Goal: a lattice parameter c of 10.6328 Å ± 0.1000 Å for KNa2CuO2 (I4mm), by varying the pressure. Calculations: r2SCAN, GPAW 26.7.0. The search is restricted to the settings 0, 4, 8 and 12 GPa.

A first run at 8 GPa yields 8.7628 Å. The current value is too low. As pressure usually shortens the lattice parameters, 0 GPa is the setting to try next. It gives 10.6586 Å.

This matches 10.6328 Å within the tolerance. The search ends after two runs. Exactly 10.6328 Å would need about 0.11 GPa, by interpolation between runs.